Ge2SeS (Pmc2_1): setting the density by biaxial strain in the (001) plane

Target: a density of 4.905 g/cm³ for Ge2SeS (Pmc2_1), within 0.020 g/cm³. The setting varied is biaxial strain in the (001) plane, and each run uses rev-vdW-DF2 in VASP. The choice of setting is confined to -1.5, 0, +1.5 and +3 %.

First run: 4.794 g/cm³ at 0 %.

So far the value is too low. It is known that stretching a crystal usually lowers its density. Accordingly, -1.5 % is tried next and gives 4.918 g/cm³.

The result is close enough to the target, and no further runs are needed.

Between the runs, exactly 4.905 g/cm³ corresponds to about -1.34 % by interpolation.